### Picking one of the crystals that contain aluminium by its band gap

The goal is a band gap of 3.25 eV, within 0.10 eV. The candidates are 11 crystals that contain aluminium. We calculate them one after the other with PBE, using CP2K 2026.2. The crystal structures were relaxed beforehand with another method, PBEsol.

The table below lists the known mean atomic mass of each candidate.

| candidate | structure | mean atomic mass (u) |
|---|---|---|
| BaHfAl2O6 | R32 | 46.58 |
| LaAl2BiO6 | Imm2 | 49.78 |
| Al2GaInS6 | R3 | 43.09 |
| Al5Ni2IrRu2 | P4mm | 64.67 |
| Al4NiCu3 | Pmmm | 44.66 |
| Al5InN6 | C2/m | 27.81 |
| Sc2Al2GaInN6 | P1 | 34.37 |
| Al4GaAs5 | Cm | 55.23 |
| TaAlCoNi | P4mm | 81.39 |
| Ta2NbAl12W | Pmmm | 60.15 |
| AlIn2BSb4 | Cm | 94.31 |

Earlier results for crystals that contain aluminium show a pattern. Those with a higher mean atomic mass mostly have a smaller band gap. This guides our choice.

The first candidate is Ta2NbAl12W. The calculation gives 0.00 eV.

Too low. We move to a lower mean atomic mass and choose Al5InN6, whose mean atomic mass is 27.81 u. The result is 3.28 eV.

This is the crystal we were looking for.